### Exercise: screening crystals that contain magnesium for a target formation energy

Problem: which of 10 crystals that contain magnesium has a formation energy of −2.0574 eV/atom, within 0.0800 eV/atom? We calculate the formation energy one candidate at a time, with PBE in VASP.

For each candidate, the mean nearest-neighbour distance is known from earlier work. We list them here.

| candidate | structure | mean nearest-neighbour distance (Å) |
|---|---|---|
| MgZnSnO4 | Pmma | 2.019 |
| Mg5Ge3H | I4/mcm | 2.345 |
| Sr2MgIrO6 | Fm-3m | 2.126 |
| Mg2SnPCl3 | P4/mmm | 2.717 |
| Y4MgScFe2 | R-3m | 3.068 |
| Mg2ScTaO6 | Fm-3m | 2.145 |
| LiMg | R-3m | 3.093 |
| Mg2CdHg3O6 | P3m1 | 2.299 |
| MgCd2Ag | Heusler | 2.971 |
| Mg8Te3Se2S3 | Pm | 2.569 |

Earlier results give us a guide for crystals that contain magnesium. The mean nearest-neighbour distance and the formation energy mostly rise together in them. So a larger mean nearest-neighbour distance points to a higher formation energy.

Step 1: calculate Y4MgScFe2. The result is 0.1932 eV/atom. The result exceeds the target. The next candidate should have a smaller mean nearest-neighbour distance. We take Sr2MgIrO6, whose mean nearest-neighbour distance is 2.126 Å, and obtain −2.0706 eV/atom. This is within the tolerance. So this crystal is the one we were looking for.